Which of 11 crystals of space group I4/mmm that contain antimony has a minimum direct gap of 0.43 eV, within 0.03 eV? The minimum direct gap is calculated with PBEsol in VASP 6.6.1, one candidate at a time. The following table gives the mean nearest-neighbour distance for every candidate, taken from earlier calculations.

```
candidate,mean nearest-neighbour distance (Å)
K2SrSb2O7,2.14
Ca8Sb4H2O,2.58
Cs5Sr2Sb3,3.68
BaMg2Sb2,3.04
Li2PbSb2O7,2.04
YBiSbBrO4,2.32
Ba4Sb2O,3.00
Ca4Sb2O,2.66
Mg4Sb2O,2.38
Sr4Sb2O,2.83
Ba8Sb4H2O,2.91
```

In crystals of space group I4/mmm that contain antimony, as earlier calculations show, a larger mean nearest-neighbour distance mostly coincides with a smaller minimum direct gap. The search takes this tendency as its guide.

The search starts with Mg4Sb2O, which gives 0.82 eV.

With the value above the target, Ba8Sb4H2O is chosen for its larger mean nearest-neighbour distance of 2.91 Å. Its result is 0.50 eV.

Linear estimation gives a mean nearest-neighbour distance of about 3.03 Å for the target. Among the candidates left, BaMg2Sb2 lies nearest at 3.04 Å, and its result is 0.44 eV.

This crystal fulfils the requirement, and no further candidates need to be examined.